**Finding a crystal with a chosen maximum zone-centre phonon frequency without LO shift among crystals of space group Pmn2_1**

Among 14 crystals of space group Pmn2_1, one with a maximum zone-centre phonon frequency without LO shift of 714 cm⁻¹ is sought. The tolerance is 20 cm⁻¹. Calculations run one by one with SevenNet and SevenNet-l3i5. The following table shows the mean nearest-neighbour distance for each candidate. The values come from earlier calculations.

| candidate | mean nearest-neighbour distance (Å) |
|---|---|
| CoNiB2 | 1.9436 |
| TaSbO4 | 1.9972 |
| YTaO4 | 1.9548 |
| Mg2GaAgS4 | 2.3724 |
| NiPtSiGe | 2.3974 |
| Ni2SiGe | 2.3284 |
| Pt2SiGe | 2.5083 |
| FeBiCl | 2.4259 |
| Si2Ge3Sn | 2.4455 |
| ZnCu2SiS4 | 2.2149 |
| Pd2SiGe | 2.5080 |
| MnCdS2 | 2.4512 |
| NiPdSiGe | 2.4020 |
| CrCoB2 | 1.9631 |

This search draws on earlier results for crystals of space group Pmn2_1. In those, the maximum zone-centre phonon frequency without LO shift was mostly lower when the mean nearest-neighbour distance was larger. The next candidate is chosen accordingly.

1. The first candidate is Si2Ge3Sn. Its maximum zone-centre phonon frequency without LO shift comes out as 426 cm⁻¹.
2. This is below the target. The next candidate should have a smaller mean nearest-neighbour distance. The choice is TaSbO4 (1.9972 Å), which gives 727 cm⁻¹.

The crystal matches the target within the tolerance. No further candidates are needed.